Pressure needed for AlAs (zinc blende) to reach a target lattice thermal conductivity at 300 K

Calculations with PET-OMat-S in UPET were run to find the pressure that brought the lattice thermal conductivity at 300 K of AlAs (zinc blende) to 75.1 W/(m K) within 0.1 W/(m K). The available runs covered 0, 1, 2 and 3 GPa, and nothing in between or beyond.

At 1 GPa, the initial run yielded 74.3 W/(m K).

The first value was below the target. A probe at 3 GPa was made next and yielded 76.0 W/(m K).

A linear estimate from the last two results put the target at about 1.9 GPa. The run was made at 2 GPa, the closest setting, and gave 75.1 W/(m K).

The tolerance was met, and the search ended here.